The task is to find the biaxial strain in the (0001) plane giving Y2C (R-3m) a Drude plasma energy of 2.61 eV, to within 0.02 eV. Runs are done with r2SCAN in the unnamed code. Only the settings -3, -2, -1 and 0 % are available for runs.

At −3 %, the first run gives 2.75 eV. Result of the first run: too high, at the end of the range of settings. The search therefore continues on the one remaining side, with −2 %, which gives 2.61 eV. The run at −2 % gives 2.61 eV, which meets the target. The search ends after two runs.